# The strain normal to the plane of ZrTi3Se8 (P-4m2) as a function of biaxial strain in the (100) plane

At which biaxial strain in the (100) plane does the strain normal to the plane of ZrTi3Se8 (P-4m2) reach 0.220 %, within 0.050 %? Calculations with PBEsol in VASP are used to answer this. Calculations are available at -2, -1, +1 and +2 % and at no other settings.

The first run, at -2 %, gives 0.451 %. It is known that a crystal that is stretched in a plane usually gets thinner across it. Given a value that is too high, the search turns to -1 %, where the result is 0.215 %. That is close enough to the target of 0.220 %, so no further run is needed. By interpolation between the runs, a value of exactly 0.220 % lies at about -1.02 %.